For Nb2AsC (P6_3/mmc), we seek the biaxial strain in the (0001) plane at which the density comes to 7.63 g/cm³ within 0.01 g/cm³, using MACE-MPA-0 calculations in MACE. Calculations are available only at -1.5, -0.75, 0, +0.75 and +1.5 %, so the answer must be chosen from these settings.

A first calculation at 0 % yields 7.75 g/cm³. The value so far is too high. Since stretching a crystal usually lowers its density, the next run uses +0.75 %, which gives 7.69 g/cm³.

The last two points, joined by a straight line, meet the target at roughly +1.50 %. The closest available setting is +1.5 %, with a result of 7.63 g/cm³. This agrees with the target of 7.63 g/cm³ within the tolerance, so the search ends after three runs.